Setting the maximum zone-centre vibration frequency of Bi2Te3 (R-3m): a search over share of Te replaced by Se

Target: a maximum zone-centre vibration frequency of 143 cm⁻¹ for Bi2Te3 (R-3m), within 2 cm⁻¹. Variable: share of Te replaced by Se. Method: rVV10 in the unnamed plane-wave code. Runs are available only at 0, 33.3, 66.7, 83.3 and 100 %.

The first run, at 83.3 %, gives 163 cm⁻¹.

Above target, direction not yet known. A second run at 100 % yields 169 cm⁻¹.

The last two runs, joined by a straight line, put the target near 28 %. The run at 33.3 %, the closest setting available, gives 144 cm⁻¹.

The target is 143 cm⁻¹, and this result is within tolerance. The search ends after three runs.